**Selection of crystals that contain sulfur by longitudinal speed of sound**

The search seeks, among 10 crystals that contain sulfur, one with a longitudinal speed of sound of 3.49 km/s to within 0.10 km/s, calculating each candidate in turn with r2SCAN+rVV10 in the unnamed code. From earlier calculations, the candidates have the following mean nearest-neighbour distances.

```
candidate             mean nearest-neighbour distance (Å)
MgZnCd2S2O2 (Amm2)                                   2.11
Ge2SeS (R-3m)                                        2.72
PbS (rock salt)                                      2.97
CrAlCdS4 (Imma)                                      2.43
Sn3TeSeS (P3m1)                                      2.92
In2S3 (R-3c)                                         2.56
Zn3Hg3TeSe3S2 (P31m)                                 2.46
PbSbS2Br (C2/m)                                      2.72
GeSn2Se2S (P3m1)                                     2.75
Cr2CdS4 (spinel)                                     2.43
```

Among crystals that contain sulfur, a larger mean nearest-neighbour distance has mostly gone with a lower longitudinal speed of sound in earlier results. The choice of candidates follows this rule. For Sn3TeSeS, the first candidate, the longitudinal speed of sound comes out as 3.24 km/s. Since the value is too low, GeSn2Se2S follows, with its smaller mean nearest-neighbour distance of 2.75 Å. The result is 3.50 km/s. It is thus the crystal sought, found after two runs.